Calculations with VASP 6.6.1, using PBEsol, are employed to determine the strain along [0001] under uniaxial stress at which the volume per atom of GeSn3Se4 (R3m) equals 25.85 Å³ to within 0.01 Å³. Calculations are, however, available only at -0.5, 0, +0.5 and +1 %, so the answer must be drawn from these settings alone.

The first run, at 0 %, gives 25.82 Å³. Because stretching a crystal usually gives it more volume, a value that is too low indicates which side of the range to explore. The next run, at +1 %, yields 25.89 Å³. Drawing a straight line through the two most recent results, one expects the target at roughly +0.43 %. At +0.5 %, the nearest available setting, the value is 25.85 Å³. This agrees with the target of 25.85 Å³ to within the tolerance, and the search ends after three runs.